The question is which biaxial strain in the (001) plane brings the minimum direct gap of SiGe (Pmm2) to 0.648 eV, within 0.020 eV. Calculations with PBE in CP2K 2026.2 answer it. The available settings are -1.5, 0, +1.5 and +3 %. No others can be run.

First setting: 0 %. Result: 0.718 eV. The value exceeds the target. One run cannot show which way to go. A second run at +1.5 % gives 0.598 eV. The search ends without a match. The target of 0.648 eV lies between the results for 0 % and +1.5 %. Both results fall outside the tolerance. +1.5 % comes closest, with 0.598 eV. Linear interpolation puts the target at about +0.9 %.